# Looking for the strain along [110] under uniaxial stress that gives NiF2 (rutile) the wanted volume per atom

Goal for NiF2 (rutile): find the strain along [110] under uniaxial stress at which its volume per atom reaches 10.805 Å³, within 0.008 Å³. We calculate this with PBEsol in VASP. The available settings are limited to -0.8, 0, +0.8 and +1.6 %, and the answer must be sought among these.

We started at 0 % and got 10.856 Å³.

The value so far is too high. Since stretching a crystal usually gives it more volume, the next run uses -0.8 %, which gives 10.806 Å³.

That is within the tolerance, so the search stops here after two runs.